**Identification of a crystal with the required basal-plane product of resistivity and mean free path among crystals that contain titanium**

Among 11 crystals that contain titanium, one with a basal-plane product of resistivity and mean free path of 5.9 ×10⁻¹⁶ Ω m² within 0.4 ×10⁻¹⁶ Ω m² is searched for. Each candidate is calculated in turn with PBE using Quantum ESPRESSO. Earlier calculations give the following values of Fermi velocity for the candidates.

```
candidate  structure  mean Fermi velocity (×10⁵ m/s)
TiAl3         I4/mmm                            4.57
TiNbCN           R3m                            6.15
TiNbSi2       P4/mmm                            3.75
TiTaCN        P4/mmm                            7.78
TiAl        I4_1/amd                            3.05
Ti2N            R-3m                            2.93
Ti2Cd         I4/mmm                            2.68
TiMo          P4/mmm                            3.96
TiN        rock salt                            7.04
TiVC2         P4/mmm                            4.24
Ti2AlCu         P3m1                            2.58
```

In choosing among the candidates, use is made of the observation that, for crystals that contain titanium, a higher Fermi velocity mostly goes with a smaller basal-plane product of resistivity and mean free path.

First, Ti2AlCu is calculated. Its basal-plane product of resistivity and mean free path is 14.6 ×10⁻¹⁶ Ω m².

This is too high, so a crystal with a higher Fermi velocity is taken next: TiAl3, with 4.57 ×10⁵ m/s. It gives 14.2 ×10⁻¹⁶ Ω m².

The result is too high. TiN, whose Fermi velocity is higher at 7.04 ×10⁵ m/s, follows and gives 6.0 ×10⁻¹⁶ Ω m².

The search among the crystals ends here, since this one fulfils the condition.